### Reaching a target volume per atom for Fe2Pd3Pt3 (P4mm) by adjusting the biaxial strain in the (001) plane

In this example we search for a value of the biaxial strain in the (001) plane. At that value, the volume per atom of Fe2Pd3Pt3 (P4mm) should be 13.95 Å³, give or take 0.01 Å³. We use EAM in LAMMPS for every run. Only the following settings can be chosen for a run: 0, +0.8, +1.6 and +2.4 %.

We begin at 0 %. The first run gives 13.88 Å³.
The current value is too low. Here the physics helps, since stretching a crystal usually gives it more volume. The next setting is therefore +0.8 %. It gives 13.95 Å³.
This result is within the tolerance. No more runs are needed.